Minimum direct gap of Hf2SnO6 (P-3m1) as a function of pressure

We look for the pressure at which Hf2SnO6 (P-3m1) has a minimum direct gap of 3.178 eV, within 0.007 eV. The runs use PBEsol in FLEUR MaX-R8.1. The set of settings for which results can be obtained is limited to 0, 2.5, 5, 7.5 and 10 GPa.

Starting at 0 GPa gives 3.048 eV. The first run lies at a limit of the range, and its result is too low. Only one direction is left. The run at 2.5 GPa gives 3.085 eV. Since the last step fell short, 5 GPa is tried next. The result is 3.119 eV. Fitting a straight line to the last two runs gives roughly 9.3 GPa. The closest setting is 10 GPa, where the value is 3.183 eV. This meets the target 3.178 eV within the tolerance. The search ends, having taken four runs.